The target is a maximum atomic spin moment of 3.761 μB for FeAgO2 (Cmcm), with an accepted deviation of 0.010 μB. The required strain along [100] under uniaxial stress is found from a series of vdW-DF-C09 calculations in SIESTA. The geometries are those obtained from an earlier relaxation with PBE. Calculations can be performed only at 0, +1, +2 and +3 %.

A first calculation at 0 % yields 3.717 μB. Because the first run was placed at the end of the available range and its value was too low, the search is restricted to the settings on one side. The next run uses +1 %, and 3.740 μB is obtained. From a linear estimate based on the last two results, the target is expected near +1.9 %. The closest setting that can be used is +2 %, where 3.790 μB is obtained. A setting within the tolerance is not found. The results for the adjacent settings +1 % and +2 % lie on either side of the target of 3.761 μB, each outside the tolerance. Of the two, +1 % is closer, at 3.740 μB. The target is estimated to be reached at about +1.4 % by a straight line between them.